The task is to find, among 14 crystals that contain niobium, a crystal with a formation energy of -0.47 eV/atom, to within 0.10 eV/atom. Each candidate is calculated separately with PBEsol in CP2K.

The following table gives the mean nearest-neighbour distance of the candidates, taken from earlier calculations.

| candidate | structure | mean nearest-neighbour distance (Å) |
|---|---|---|
| NbAl | WC type | 2.862 |
| LaY3Ta2Nb2O16 | C2 | 1.961 |
| SrCaNb2O6 | P4/mmm | 2.175 |
| NbGe2 | I4/mmm | 2.777 |
| ScNbSn4 | I422 | 2.949 |
| Ta2NbPN2 | Pm | 2.135 |
| Li2TaNbO6 | C2 | 1.981 |
| TiNbSiC | R3m | 2.272 |
| Ta5NbRu6 | C2/m | 2.690 |
| Nb2B2SO7 | Cm | 1.606 |
| Na2TaNbO6 | Fm-3m | 2.128 |
| Nb3Si4Ge2C5 | Cm | 1.983 |
| ZrNbN2 | R-3m | 2.234 |
| Nb2As3 | C2/m | 2.588 |

For crystals that contain niobium, earlier results link a larger mean nearest-neighbour distance to a higher formation energy in most cases. The choice of candidates follows this rule.

Starting with Ta2NbPN2, we get -1.01 eV/atom. This is too low, so the next candidate has a larger mean nearest-neighbour distance: ZrNbN2, with 2.234 Å. It gives -1.60 eV/atom. ZrNbN2 does not follow the rule of thumb: its result lies further from the target. Other factors besides the mean nearest-neighbour distance matter, so we continue. We need a higher value and therefore a larger mean nearest-neighbour distance. The next candidate, Nb2As3 (2.588 Å), yields -0.43 eV/atom. This crystal meets the target of -0.47 eV/atom, and the search stops here.